At which pressure does the density of In4As2PN (P-42m) reach 5.707 g/cm³, within 0.007 g/cm³? Calculations with PET-MAD-S 1.6 in UPET answer this. Runs can only be done at 0, 0.5, 1 and 2 GPa. Nothing in between is available.

The first run, at 0 GPa, gives 5.664 g/cm³. We know that pressure raises the density. With the value so far too low, the next setting to try is 1 GPa. It gives 5.740 g/cm³. The linear estimate from the last two runs puts the target near 0.57 GPa. We run at 0.5 GPa, the closest setting, and obtain 5.702 g/cm³. This lies within the tolerance, and the search ends.

Each run described in this section is given in the table, ordered by when it was made.

```
pressure (GPa)  density (g/cm³)
0                         5.664
1                         5.740
0.5                       5.702
```